**Searching crystals of space group P-3m1 for a target maximum zone-centre phonon frequency without LO shift**

In this example we had 15 crystals of space group P-3m1 and wanted to find one with a maximum zone-centre phonon frequency without LO shift of 528 cm⁻¹, within 20 cm⁻¹. We calculated the maximum zone-centre phonon frequency without LO shift with MACE-MPA-0 in MACE 0.3.16, one candidate at a time.

Earlier calculations had given us the volume per atom for each candidate. The table below lists them.

```
candidate  volume per atom (Å³)
CrPtSb2                   20.80
Nb2CrCN2                  10.18
VWC2                      10.05
Ni2RuSi6                  14.02
CsAg3O2                   27.49
HfZnCu2O4                 13.12
CoCu                      11.41
Sr2CaSe3                  29.68
Mg2CdSb2                  27.92
HfNb2O6                   10.76
TiAl2Ru3                  13.99
VWN2                       9.52
CuAu3Sn4                  22.73
Hf2TaC2N                  11.68
ZrTa2B3                   12.90
```

Our choice was guided by earlier results for crystals of space group P-3m1. In those, a larger volume per atom had mostly come with a lower maximum zone-centre phonon frequency without LO shift.

The search started with Mg2CdSb2. The calculation gave 223 cm⁻¹. We were below the target. Following the rule of thumb, we tried Ni2RuSi6, whose volume per atom of 14.02 Å³ is smaller. The result was 327 cm⁻¹. Since the value was too low, the next candidate needed a smaller volume per atom. We took VWN2 (9.52 Å³), which gave 525 cm⁻¹. This was the crystal we had been looking for, so the search stopped here.